### Screening films that contain chromium for a given surface energy

This section searches 12 films that contain chromium for a surface energy of 1.5 J/m² within 0.1 J/m², calculating one candidate after another with CHGNet 0.3.0 in the chgnet package.

The mean nearest-neighbour distance of each candidate is known from earlier calculations and is listed below.

| candidate | crystal structure | film | mean nearest-neighbour distance (Å) |
|---|---|---|---|
| CrB(001) | Cmcm | 4.3 Å | 1.9515 |
| CrSb2(101) | I4/mcm | 4.3 Å | 2.8916 |
| CrAg2O2(10-10) | P-3m1 | 7.6 Å | 2.0807 |
| CrAu4(110) | I4/m | 13.8 Å | 2.7866 |
| CrB2(11-20) | P6/mmm | 4.4 Å | 1.8630 |
| CrSi2(0001) | P6_222 | 10.5 Å | 2.4297 |
| CrSe(10-10) | NiAs type | 9.8 Å | 2.6155 |
| YCrO3(001) | Pnma | 7.8 Å | 2.0405 |
| NaCrSeS(11-20) | R3m | 7.4 Å | 2.4850 |
| NbCrN(100) | P4/nmm | 4.5 Å | 2.0292 |
| CrF2(001) | P2_1/c | 9.4 Å | 2.0193 |
| VCrP2(010) | Imm2 | 6.3 Å | 2.3347 |

Rule from earlier results, limited to films that contain chromium: a larger mean nearest-neighbour distance mostly goes with a lower surface energy. This rule guides the choice.

CrAu4(110) is calculated first. Its surface energy is 0.4 J/m². The value is below the target, which calls for a smaller mean nearest-neighbour distance. VCrP2(010), at 2.3347 Å, gives 1.6 J/m². This is the crystal sought. The search is complete after two runs.